In this section I look among 12 crystals with the antifluorite structure for one whose minimum optical phonon frequency is 269.7 cm⁻¹, to within 9.0 cm⁻¹. Each candidate was calculated in turn with r2SCAN, using VASP 6.6.1.

Earlier calculations provide the volume per atom of every candidate, and I collect them here.

```
candidate  volume per atom (Å³)
Mg2Si                    21.113
Ga2Pd                    17.296
Ba2Si                    43.193
Mg2Bi                    29.460
Ta2Ni                    17.266
In2Ni                    19.570
Ru2P                     13.959
Al2Co                    14.700
Co2P                     11.090
Al2Au                    18.045
Li2O                      7.931
In2Pb                    32.789
```

In earlier results for crystals with the antifluorite structure, the volume per atom and the minimum optical phonon frequency have mostly moved in opposite directions, a larger volume per atom going with a lower minimum optical phonon frequency. I follow this trend in picking the next candidate. A first calculation, for Ba2Si, gives 79.3 cm⁻¹. As the value is too low, I went on to Mg2Si, whose volume per atom of 21.113 Å³ is smaller. The calculation gives 266.5 cm⁻¹. This crystal is the one sought, and two runs were enough to find it.